This memo reports a search among 9 crystals that contain antimony for one with a minimum direct gap of 1.90 eV, to within 0.09 eV. Candidates are calculated one after another with vdW-DF-cx using SIESTA 5.4.2. Prior to the calculations, each structure was relaxed with PBEsol. For guidance, the table gives the already known mean atomic mass of every candidate.

```
candidate            mean atomic mass (u)
TlSbO3 (R-3)                           75
NaV4SbO12 (P-1)                        30
Y2Pd2BiSb (R3m)                       120
CaSbCN (R3m)                           47
KSbO3 (R-3)                            42
InSbO4 (P3_121)                        50
NaSbO3 (R-3)                           39
GaAlSb2 (I-42d)                        85
AlGaIn2SbAs3 (Pmm2)                    84
```

Guided by earlier results for crystals that contain antimony, where a higher mean atomic mass mostly came with a smaller minimum direct gap, the search picks candidates accordingly. GaAlSb2 was calculated first and gives 0.78 eV. Next, InSbO4, picked for its lower mean atomic mass of 50 u because the last value was too low. It returns 1.84 eV. That matches the target of 1.90 eV, and the search ends after two runs.